Adjustment of strain along [010] under uniaxial stress to reach a chosen uniaxial stress for SiGe (Pm)

Calculations with SevenNet-0 in SevenNet serve to establish the strain along [010] under uniaxial stress at which SiGe (Pm) attains a uniaxial stress of 1.38 GPa, within 0.10 GPa. The available runs are restricted to the settings -1.6, -0.8, +0.8 and +1.6 %.

A first calculation at -1.6 % gives -1.37 GPa.

The last value was too low. Because more stretching needs more tensile stress, the search continued at -0.8 %, where the value is -0.68 GPa.

A linear estimate from the last two runs places the target near +1.59 %. The closest setting available, +1.6 %, yields 1.35 GPa.

With this result the target of 1.38 GPa is met within the tolerance, and the search ends.